### Finding the pressure at which WMoO6 (P4cc) reaches a given band gap

We wish to determine the pressure for which WMoO6 (P4cc) has a band gap of 0.99 eV, allowing a tolerance of 0.01 eV. Each trial is a calculation with PBE, carried out in GPAW. The crystal structures used here had previously been relaxed with PBEsol. Only the settings 0, 2.5, 5 and 7.5 GPa may be used for runs. Intermediate values are not accessible.

We begin at 0 GPa, which yields 0.78 eV. The first run was placed at one end of the range of settings, and its result came out too low. Only settings on one side are left to try, so the search moves to 5 GPa, which gives 0.93 eV. From a linear estimate based on the last two runs, the target should be reached at about 7.0 GPa. The run at 7.5 GPa, the nearest possible setting, gives 0.99 eV. This lies within the tolerance of the target, and the search ends here after three runs.